The aim is to find the share of O replaced by S at which LiGaO2 (Pna2_1) has a lattice parameter b of 7.388 Å, to within 0.070 Å. The runs use PBEsol in VASP. Only the settings 0, 25, 75 and 100 % are available, so the search is limited to these values.

The search opens with a run at 0 %, which gives 6.370 Å. The value from the first run, made at the extreme setting, is too low. With only one direction left, we take 25 % next. The result is 6.792 Å.

The linear estimate from the last two runs puts the target near 60 %. We run at 75 %, the closest setting available, and get 7.413 Å. This meets the target of 7.388 Å within the tolerance. The search is complete.